At which biaxial strain in the (001) plane does the volume per atom of Sr2TiNbO6 (P4/mmm) come to 12.76 Å³, within 0.01 Å³? This question is addressed by SevenNet-l3i5 calculations performed with SevenNet. The search is restricted to the discrete settings -1.5, -1, -0.5 and 0 %.

An initial run at 0 % yields 13.02 Å³. The present value is too high. Because stretching a crystal usually gives it more volume, the appropriate next setting is -1 %, and this yields 12.84 Å³.

A straight line through the last two runs reaches the target at approximately -1.44 %. The nearest available setting, -1.5 %, gives 12.76 Å³. Agreement with 12.76 Å³ is thus achieved within the tolerance, concluding the search after three runs.